Biaxial strain in the (0001) plane and the volume per atom of Zr3Hf2TaN6 (P3m1)

The biaxial strain in the (0001) plane is sought at which the volume per atom of Zr3Hf2TaN6 (P3m1) comes to 10.871 Å³, to within 0.040 Å³. Runs use r2SCAN with VASP 6.6.1. The entries for this crystal cover -4.5, -3, -1.5 and 0 % and no other settings.

A first calculation at 0 % yields 11.605 Å³. The current result is too high, and stretching a crystal usually gives it more volume. The search therefore moves to −1.5 %. This gives 11.354 Å³.

By linear estimate from the last two runs, the target lies near −4.4 %. The run at −4.5 %, the closest setting available, gives 10.852 Å³. This value is close enough to 10.871 Å³, so no further runs are needed. Total: three runs.